## Step by step: reaching a chosen Poisson's ratio in ZnTe (zinc blende) by changing the pressure

Here we search for the pressure that gives ZnTe (zinc blende) a Poisson's ratio of 0.3197, with a tolerance of 0.0010, by running PBEsol calculations in VASP 6.6.1. Runs are available at 0, 0.5, 1, 1.5 and 2 GPa and at no other settings.

We start at 0 GPa and get 0.2943. The value from the first run, made at the end of the range, is too low. The remaining settings all lie on one side, so 1 GPa comes next. It yields 0.3072.

A straight line through the last two runs reaches the target at about 1.97 GPa. The nearest available setting is 2 GPa, which gives 0.3191. We are now close enough to the target of 0.3197, and the search is complete after three runs.